# Screening crystals of space group I4_1md by mean nearest-neighbour distance

The question is which of these 11 crystals of space group I4_1md has a mean nearest-neighbour distance of 2.3774 Å, within 0.0200 Å. The mean nearest-neighbour distance is calculated with HSE06 in the unnamed code, one candidate at a time.

The following list gives the mean atomic mass of each candidate, known in advance.

```json
[
  {"candidate": "Al2Se3", "mean atomic mass (u)": 58},
  {"candidate": "TiSnO4", "mean atomic mass (u)": 38},
  {"candidate": "VGeS4", "mean atomic mass (u)": 42},
  {"candidate": "GaIrO4", "mean atomic mass (u)": 54},
  {"candidate": "Ga2Se3", "mean atomic mass (u)": 75},
  {"candidate": "AlIrO4", "mean atomic mass (u)": 47},
  {"candidate": "TaP", "mean atomic mass (u)": 106},
  {"candidate": "In2Se3", "mean atomic mass (u)": 93},
  {"candidate": "HfSnO4", "mean atomic mass (u)": 60},
  {"candidate": "IrRuO4", "mean atomic mass (u)": 60},
  {"candidate": "InIrO4", "mean atomic mass (u)": 62}
]
```

In earlier results for crystals of space group I4_1md, the mean atomic mass and the mean nearest-neighbour distance mostly rise together. A higher mean atomic mass therefore points to a larger mean nearest-neighbour distance, and that guides the choice. First up is AlIrO4. Its mean nearest-neighbour distance comes out at 1.8738 Å. Too low. The next candidate is In2Se3, whose mean atomic mass is higher at 93 u, and it gives 2.5598 Å. The straight line through the two most recent results crosses the target at a mean atomic mass of about 81 u. Ga2Se3, at 75 u, is the closest candidate left and gives 2.3861 Å. With this result inside the tolerance, the search is complete after three runs.